At which pressure does Al (P6_3/mmc) reach a lattice parameter a of 2.768 Å, within 0.002 Å? We determine this by LDA calculations with VASP 6.6.1. In this protocol, the allowed settings are fixed to 0, 1.5, 3 and 6 GPa. Intermediate settings cannot be run.

At 1.5 GPa, the first calculation gives 2.796 Å. Known from physics: pressure usually shortens the lattice parameters. With the current value too high, the search moves to 6 GPa and obtains 2.769 Å. That is close enough to the target, and no further run is needed.